Which of 10 crystals of two elements has a density of 6.042 g/cm³, to within 0.200 g/cm³? We calculate the density with PW91 in ABINIT, one candidate at a time. Each candidate's mean atomic mass is already available. The table below collects these values.

| candidate | structure | mean atomic mass (u) |
|---|---|---|
| YSi | Cmcm | 58 |
| TiAl3 | I4/mmm | 32 |
| TiTe2 | CdI2 type | 101 |
| Li2S | antifluorite | 15 |
| CaSi2 | R-3m | 32 |
| GaAs | Pmm2 | 72 |
| WSi2 | I4/mmm | 80 |
| SiC | wurtzite | 20 |
| InTe | CsCl type | 121 |
| TiP | zinc blende | 39 |

We let earlier results for crystals of two elements guide the choice. In those, a higher mean atomic mass mostly came with a higher density.

The search opens with CaSi2. Its density is 2.373 g/cm³. We fall short of the target, so the next candidate is WSi2, with a higher mean atomic mass of 80 u. Its result is 9.676 g/cm³. The last two results, joined by a straight line, reach the target at a mean atomic mass of roughly 56 u. YSi, with 58 u, is the nearest candidate left, and its result is 4.475 g/cm³. By a straight-line estimate, we want a mean atomic mass of about 65 u. The remaining candidate closest to this is GaAs, at 72 u, and it gives 6.038 g/cm³. The search is finished, since this crystal comes close enough to 6.042 g/cm³. It took four runs.